Using PET-MAD-S 1.6+D3(BJ) in UPET, I calculate the energy above the bulk of one candidate at a time, looking among 13 sheets that contain platinum for a value of 0.368 J/m² within 0.005 J/m².

The table below lists the mean nearest-neighbour distance of every candidate, taken from earlier calculations.

| candidate | form | mean nearest-neighbour distance (Å) |
|---|---|---|
| PdPt3S8 | 2 layers | 2.385 |
| HfPtS4 | single layer | 2.439 |
| ZrPtSe2S2 | 2 layers | 2.478 |
| Pt2SnSe4S2 | single layer | 2.470 |
| Hf4PtSe2S8 | single layer | 2.515 |
| HfPtSe4 | 2 layers | 2.571 |
| ZrPtSn2Se8 | 2 layers | 2.606 |
| TiPt2Se4S2 | single layer | 2.441 |
| Tl2Pt4Bi3I3 | single layer | 2.753 |
| HfPtSe2S2 | 2 layers | 2.476 |
| PtSnSe2S2 | 3 layers | 2.480 |
| HfPt2S6 | 2 layers | 2.408 |
| PtO2 | single layer | 2.033 |

For sheets that contain platinum, earlier results show mean nearest-neighbour distance and energy above the bulk mostly moving in opposite directions: a larger mean nearest-neighbour distance usually means a lower energy above the bulk. I pick candidates accordingly. Starting with Hf4PtSe2S8, I obtain 0.344 J/m². Since the value falls short, I move to a smaller mean nearest-neighbour distance and choose HfPtS4 (2.439 Å). The result is 0.387 J/m². Fitting a straight line to the last two results gives a mean nearest-neighbour distance of about 2.473 Å. The nearest candidate left is Pt2SnSe4S2, at 2.470 Å, which gives 0.366 J/m². This crystal meets the target, which ends the search after three runs.